**Selecting from crystals of the Cu3Au type that contain nickel by volume per atom**

Which of 9 crystals of the Cu3Au type that contain nickel has a volume per atom of 10.90 Å³, within 0.10 Å³? We calculate the volume per atom with AM05 in VASP, one candidate at a time.

The table below gives the known mean atomic mass of each candidate.

| candidate | mean atomic mass (u) |
|---|---|
| FeNi3 | 57.98 |
| NiPt3 | 160.98 |
| MnNi3 | 57.75 |
| ZrNi3 | 66.83 |
| NiAu3 | 162.40 |
| Ni3Si | 51.04 |
| TiNi3 | 55.99 |
| Ni3Pt | 92.79 |
| YNi3 | 66.25 |

The choice of candidates draws on earlier results for crystals of the Cu3Au type that contain nickel: within this group, a larger volume per atom mostly accompanies a higher mean atomic mass.

We take YNi3 first and obtain a volume per atom of 13.64 Å³. We are above the target and move to Ni3Si, whose mean atomic mass of 51.04 u is lower. This gives 10.31 Å³. A straight line through the last two results puts the target at a mean atomic mass of about 53.73 u. Among the remaining candidates, TiNi3 comes nearest (55.99 u), and it gives 11.21 Å³. After three runs, the search ends without a match. The results so far, together with the rule that guides the search, place the wanted crystal at a mean atomic mass between 51.04 u and 55.99 u, but none of the untried candidates falls in that range. The closest result belongs to TiNi3, at 11.21 Å³.